Finding the strain along [010] under uniaxial stress that gives FePI (Pmn2_1) a chosen density

The question: at which strain along [010] under uniaxial stress does the density of FePI (Pmn2_1) reach 6.473 g/cm³, within 0.008 g/cm³? Calculations with r2SCAN in VASP answer it. Only the settings -2, -1, 0, +1 and +2 % are open to us.

The starting point is 0 %. There the value is 6.491 g/cm³. So far the value is too high. We know that stretching a crystal usually lowers its density. The search therefore moves to +2 %. The result is 6.414 g/cm³. The target is bracketed by 0 % and +2 %. A run at +1 %, inside that range, gives 6.452 g/cm³. 0 % and +1 % are neighbouring settings. The target of 6.473 g/cm³ lies between their results. Neither result is within the tolerance. The closest run is 0 %, at 6.491 g/cm³. A straight line between the two results reaches the target at about +0.5 %.